### Exercise: screening crystals of space group P2/m for a chosen net spin moment per atom

Using r2SCAN in the unnamed code, I calculate the net spin moment per atom of 11 crystals of space group P2/m one by one until one comes to 0.8 μB, within 0.1 μB. Before starting, I list the mean nearest-neighbour distance of the candidates, which earlier calculations have already provided.

<table>
<tr><th>candidate</th><th>mean nearest-neighbour distance (Å)</th></tr>
<tr><td>Mn3Co2Ni7</td><td>2.497</td></tr>
<tr><td>NbMo3O8</td><td>1.999</td></tr>
<tr><td>Hf2TiCrN4</td><td>2.164</td></tr>
<tr><td>HfTiMo2O8</td><td>2.001</td></tr>
<tr><td>MnRhP4</td><td>2.263</td></tr>
<tr><td>MnFe2Co2Ni7</td><td>2.462</td></tr>
<tr><td>TiCrMo2N4</td><td>2.092</td></tr>
<tr><td>Fe3Co2Ni7</td><td>2.467</td></tr>
<tr><td>Ti3VO8</td><td>1.930</td></tr>
<tr><td>SrEuO2</td><td>2.539</td></tr>
<tr><td>Ti3TaO8</td><td>1.950</td></tr>
</table>

To pick candidates, I rely on what earlier results show for crystals of space group P2/m: those with a larger mean nearest-neighbour distance mostly have a larger net spin moment per atom.

I begin the search with TiCrMo2N4 and obtain 0.0 μB.

Too low. The next candidate should have a larger mean nearest-neighbour distance, so I pick MnFe2Co2Ni7 (2.462 Å), which gives 1.5 μB.

A straight line through the last two results puts the target at a mean nearest-neighbour distance of about 2.289 Å. Of the candidates left, MnRhP4 comes nearest (2.263 Å), and it gives 0.1 μB.

At this point I have to report that the search found nothing. From the rule I followed and the results collected, the mean nearest-neighbour distance of the wanted crystal should lie between 2.263 Å and 2.462 Å. No candidate still on my list has a mean nearest-neighbour distance in that range. For comparison, the closest result was MnFe2Co2Ni7's, 1.5 μB.